The minimum direct gap of crystals that contain lead and the choice of a suitable crystal

Using PBEsol in Quantum ESPRESSO 7.5, the minimum direct gap is calculated for one candidate after another, in order to find which of 14 crystals that contain lead reaches 2.5 eV within 0.1 eV. The geometries used here come from a relaxation carried out beforehand with rev-vdW-DF2. The following table gives the mean atomic mass of all candidates, as known beforehand.

| candidate | structure | mean atomic mass (u) |
|---|---|---|
| PbZrO3 | P4mm | 69 |
| PbS | Cmcm | 120 |
| HgPbSeS | P6_3mc | 130 |
| MgCdPb2O4 | P4mm | 77 |
| PbS | P6_3mc | 120 |
| SnPbO3 | P4mm | 75 |
| Mg2CdPbO4 | P4mm | 54 |
| MgPbS2 | R3m | 74 |
| PbTiO3 | P4mm | 61 |
| ZnPbS2 | P-6m2 | 84 |
| Ti2GePbO6 | P4mm | 47 |
| PbS | rock salt | 120 |
| PbO | P4/nmm | 112 |
| PbSnS2 | Pmc2_1 | 98 |

Among crystals that contain lead, the minimum direct gap has in earlier results mostly fallen as the mean atomic mass rises, and the search is guided accordingly.

The search begins with PbS (P6_3mc). Its minimum direct gap is calculated to be 0.6 eV. The result lies below the target. The next choice is therefore Ti2GePbO6, whose mean atomic mass of 47 u is lower. Its result is 2.5 eV. The result matches the target of 2.5 eV within the tolerance, so this crystal is the one looked for, found after two runs.